The question is which of 10 crystals of three elements has a minimum direct gap of 1.9 eV, within 0.1 eV. The minimum direct gap is calculated with LDA in CP2K, one candidate at a time. For each candidate, the formation energy is known from previous calculations:

```json
[
  {"candidate": "CdPbI4 (R-3m)", "formation energy (eV/atom)": -0.95},
  {"candidate": "Al2TeSe (P3m1)", "formation energy (eV/atom)": -0.51},
  {"candidate": "BSbN2 (P-3m1)", "formation energy (eV/atom)": 0.33},
  {"candidate": "InSnBr3 (Pnma)", "formation energy (eV/atom)": -0.98},
  {"candidate": "ScBN2 (Pmn2_1)", "formation energy (eV/atom)": -1.62},
  {"candidate": "KScO2 (R-3m)", "formation energy (eV/atom)": -3.13},
  {"candidate": "LaAlO3 (P3m1)", "formation energy (eV/atom)": -3.00},
  {"candidate": "Mo4Te7Se (P3m1)", "formation energy (eV/atom)": -0.26},
  {"candidate": "Mg5Se4S (R3m)", "formation energy (eV/atom)": -1.22},
  {"candidate": "HgPbI4 (R-3m)", "formation energy (eV/atom)": -0.80}
]
```

The choice of candidates rests on earlier results for crystals of three elements: those with a higher formation energy mostly have a smaller minimum direct gap. The search begins with Mg5Se4S, whose minimum direct gap is 2.3 eV. The value is too high, so a higher formation energy is needed. HgPbI4, at -0.80 eV/atom, gives 1.6 eV. The linear estimate from the last two results is a formation energy of about -0.98 eV/atom. The closest remaining candidate is InSnBr3, at -0.98 eV/atom, giving 1.9 eV. This is the crystal in question. The search is finished after three runs.